Question: which of 11 crystals with the Heusler structure has a bulk modulus of 89.71 GPa, within 3.00 GPa? The bulk modulus is calculated for one candidate at a time, with PET-OMAD-S in UPET 0.3.1.

Earlier calculations give the mean nearest-neighbour distance of each candidate:

```
candidate  mean nearest-neighbour distance (Å)
LiZn2Au                                  2.647
MgInNi2                                  2.642
YInPd2                                   2.896
LiAg2Si                                  2.670
LiAg2Ge                                  2.726
ZrAlNi2                                  2.622
AlRu2Mo                                  2.621
HfAlNi2                                  2.609
AgPd2Bi                                  2.839
ZrZnCu2                                  2.651
TiAlNi2                                  2.524
```

Among crystals with the Heusler structure, a larger mean nearest-neighbour distance mostly goes with a lower bulk modulus, according to earlier results. The choice follows this. Run 1 is ZrZnCu2. Result: 127.35 GPa. The result is above target. Next comes LiAg2Ge, whose mean nearest-neighbour distance is larger at 2.726 Å, and it gives 77.31 GPa. Drawing a straight line through the two latest points gives a mean nearest-neighbour distance of roughly 2.707 Å. LiAg2Si, with 2.670 Å, is nearest and yields 88.26 GPa. Match found. The search ends with this crystal.